## Searching among crystals of space group C2/m for a crystal with a chosen bulk modulus

Target for this search: a bulk modulus of 85 GPa, within 8 GPa, among 16 crystals of space group C2/m. Candidates are calculated in turn with PET-MAD-S 1.6 in UPET. Earlier calculations already provide mean nearest-neighbour distance for all candidates, summarised in this table.

| candidate | mean nearest-neighbour distance (Å) |
|---|---|
| Pb12TeSeS10 | 2.9918 |
| W3Mo4 | 2.7347 |
| K2SiPbTe4 | 3.0419 |
| ZrTa3C2 | 2.2026 |
| Na4AuBiS4 | 2.6691 |
| Zr8CN7 | 2.2934 |
| HfTa3C2 | 2.1992 |
| Sr3CdF8 | 2.4125 |
| Ge7Se5S2 | 2.6783 |
| Sc4AlN5 | 2.1631 |
| NaAg4Cl5 | 2.7799 |
| YScN2 | 2.2853 |
| AgSbS3 | 2.4046 |
| K5Br2Cl3 | 3.1721 |
| WMo6 | 2.7333 |
| SnPbTeS | 3.0125 |

For crystals of space group C2/m, earlier results indicate that bulk modulus mostly falls where mean nearest-neighbour distance is larger. The search uses this to pick candidates.

1. Starting with YScN2, the calculation gives 159 GPa.
2. Since the result is above the target, Na4AuBiS4 is chosen next for its larger mean nearest-neighbour distance of 2.6691 Å. Its result is 32 GPa.
3. From the last two results, a straight line points to a mean nearest-neighbour distance of about 2.5089 Å. Closest to that is Sr3CdF8, with 2.4125 Å, which gives 81 GPa.

The search is complete after three runs, since this crystal meets the target.